## Screening crystals that contain titanium for a target density of states near the Fermi level

Search among 11 crystals that contain titanium for a density of states near the Fermi level of 0.546 states/eV per atom, within 0.030 states/eV per atom. Method: PBE in ABINIT, one candidate per run.

The mean nearest-neighbour distance of each candidate is known from earlier calculations:

```
candidate          mean nearest-neighbour distance (Å)
Ti2CN (Pmm2)                                    2.1787
TiSi2 (Fddd)                                    2.5420
TiAl2Ag (Heusler)                               2.7769
TiGa2Ag (Heusler)                               2.7933
TiB2 (P6/mmm)                                   1.9601
TiZnPt2 (Heusler)                               2.7104
TiC (WC type)                                   2.2149
TiTa (P4/mmm)                                   2.7976
Ti4ZnGaC2 (P-6m2)                               2.3010
Ti2CdN2 (P4mm)                                  2.0650
TiTaSi2 (Cmmm)                                  2.5798
```

Among crystals that contain titanium, a larger mean nearest-neighbour distance mostly goes with a higher density of states near the Fermi level, according to earlier results. The search uses this.

The search begins with TiC, which gives 0.205 states/eV per atom.

Below target. TiSi2, whose mean nearest-neighbour distance is larger at 2.5420 Å, gives 0.372 states/eV per atom.

The value is too low. TiZnPt2, with a larger mean nearest-neighbour distance of 2.7104 Å, comes next and gives 0.691 states/eV per atom.

Linear estimate: target at mean nearest-neighbour distance ≈ 2.6339 Å. The closest remaining candidate, TiTaSi2 at 2.5798 Å, gives 0.551 states/eV per atom.

This crystal is the one sought. Search complete.